Matching a wanted density of states near the Fermi level among crystals that contain ruthenium

We search 11 crystals that contain ruthenium for a density of states near the Fermi level of 1.1 states/eV per atom, allowing a deviation of 0.1 states/eV per atom. The calculations, one candidate at a time, use PBE in FLEUR.

For each candidate we already know the mean atomic mass, as listed below.

| candidate | mean atomic mass (u) |
|---|---|
| Al3CoPtRu (P4mm) | 73 |
| CoRuSi4 (P4/mmm) | 45 |
| Cu3Ru (R-3m) | 73 |
| AlNi6Ru (P4/mmm) | 60 |
| FeRu (Cmmm) | 78 |
| AlRuN (P4/nmm) | 47 |
| ScRu3C (Pm-3m) | 72 |
| TaNb2Ru3 (P4/mmm) | 112 |
| CoNiRuSi6 (P3m1) | 43 |
| NiRu (P-3m1) | 80 |
| GaNi2Ru (Heusler) | 72 |

Since earlier results for crystals that contain ruthenium show that those with a higher mean atomic mass mostly have a higher density of states near the Fermi level, we let the mean atomic mass guide our choice.

1. Our first choice is GaNi2Ru. Its density of states near the Fermi level is 1.4 states/eV per atom.
2. Too high. A crystal with a lower mean atomic mass should bring us closer, so we try AlNi6Ru with 60 u, which gives 1.1 states/eV per atom.

That makes this crystal the one sought, and no further candidates need to be checked.